Finding the shear strain between [1-100] and [11-20] at which Al4TeSe2S (P3m1) reaches a given band gap

We want to find the shear strain between [1-100] and [11-20] that brings the band gap of Al4TeSe2S (P3m1) to 1.18 eV, with a tolerance of 0.01 eV, using HSE06 calculations in VASP. Before these calculations, the structures were relaxed with PBE+D3(BJ), a different method. We are restricted to the settings 0, +0.75, +1.5 and +2.25 %, and no other runs can be performed.

We begin at 0 % and obtain 1.21 eV.

The first run sat at the very edge of the available settings, and its value came out too high. That leaves only one direction in which to move, so the next run uses +1.5 %. The result is 1.07 eV.

With the target bracketed by the runs at 0 % and +1.5 %, we take +0.75 % as the next setting and find 1.14 eV.

The target of 1.18 eV falls between the results for 0 % and +0.75 %, two neighbouring settings, and neither of these results lies within the tolerance. The nearer is 0 %, at 1.21 eV. If the result changed linearly between the two settings, the target would be reached at about +0.32 %.